We seek the pressure at which the lattice parameter a of BiFeO3 (R3c) reaches 5.5681 Å within 0.0050 Å, using calculations with PBE in VASP. The accessible settings are limited to 0, 2.5, 5, 7.5 and 10 GPa.

A first run at 7.5 GPa gives 5.5430 Å.

5 GPa is chosen next because the value is too low and pressure usually shortens the lattice parameters. It gives 5.5648 Å. This is within tolerance of the target, and the search ends.